A target minimum direct gap for ZnCdSe2 (R3m): search over the thickness of a film with (11-20) faces

The thickness of a film with (11-20) faces is sought at which the minimum direct gap of ZnCdSe2 (R3m) reaches 1.943 eV, within 0.040 eV. This is answered by calculations with r2SCAN in the unnamed code. The crystal structures were relaxed beforehand with PBE. This is a different method. Available settings: 4.2, 8.4, 12.6 and 16.8 Å. No other settings can be run.

The search is started at 16.8 Å. The result is 1.614 eV.
Too low a value was returned by the first run. That run had been made at an extreme setting. For this reason the remaining candidates all lie on one side, and 12.6 Å is taken next. The result is 1.755 eV.
The last change helped, but not enough. So the search goes further, to 8.4 Å. There, 1.970 eV is found.
The target of 1.943 eV is met at 8.4 Å, with 1.970 eV. All together, three runs were needed.